**Search over biaxial strain in the (001) plane for a chosen refractive index at 193 nm of MgSe (zinc blende)**

Search over biaxial strain in the (001) plane for MgSe (zinc blende): the refractive index at 193 nm should come to 2.987 within 0.008. Calculations: HSE06, VASP. Runs are limited to -3, -1.5, 0, +1.5 and +3 %.

Run 1 at 0 % yields 2.939.

Below target. To find the direction, a second run at −1.5 %: 2.984.

The search ends at −1.5 %. Value 2.984, target 2.987, two runs in total.